Using PBE in CP2K, runs on Si3Ge3N8 (P-6) are made at several values of biaxial strain in the (0001) plane until the band gap comes to 3.329 eV, within 0.010 eV. Only the settings -1.5, -0.75, 0, +0.75 and +1.5 % were available for the calculations.

At −1.5 %, the result was 3.350 eV. Because the first run was made at the extreme setting and its result was too high, the search can proceed in one direction only. The run at 0 % followed and gave 3.188 eV. Since the results at −1.5 % and 0 % bracket the target, −0.75 % was chosen next. The result was 3.297 eV. No available setting gives a result within the tolerance. The two settings on either side of the target of 3.329 eV are −1.5 % and −0.75 %, and the closer of them is −1.5 %, which gave 3.350 eV. Linear interpolation between their results indicates a setting of about −1.20 %.